Using PBEsol in CP2K 2026.2, we calculated the band gap for one candidate at a time in order to find which of 8 crystals that contain barium reaches 3.351 eV within 0.100 eV.

Prior calculations have established the formation energy of all the candidates, and we summarise them as follows.

```json
[
  {"candidate": "Ba2PdO3", "structure": "Immm", "formation energy (eV/atom)": -2.0194},
  {"candidate": "BaWS4", "structure": "I4_1/a", "formation energy (eV/atom)": -1.0457},
  {"candidate": "Ba2TaInO6", "structure": "Fm-3m", "formation energy (eV/atom)": -2.8164},
  {"candidate": "BaSrZr2O6", "structure": "Pmma", "formation energy (eV/atom)": -3.3784},
  {"candidate": "BaCuO2", "structure": "Cmcm", "formation energy (eV/atom)": -1.6995},
  {"candidate": "Ba2ScTaO6", "structure": "Fm-3m", "formation energy (eV/atom)": -3.3564},
  {"candidate": "BaSb2O6", "structure": "P-31m", "formation energy (eV/atom)": -1.7210},
  {"candidate": "BaZrSe3", "structure": "P6_3/mmc", "formation energy (eV/atom)": -1.6207}
]
```

For crystals that contain barium, previous calculations indicate that those with a higher formation energy mostly have a smaller band gap, and the next candidate was chosen on this basis.

We began with Ba2PdO3, for which the band gap was calculated to be 0.000 eV.

To raise the value, a candidate with a lower formation energy was selected. Ba2ScTaO6, with −3.3564 eV/atom, gave 3.002 eV.

The result lies below the target. The next candidate, BaSrZr2O6, has a lower formation energy (−3.3784 eV/atom) and gave 3.294 eV.

As the value lies within the tolerance, this is the crystal sought, found after three runs.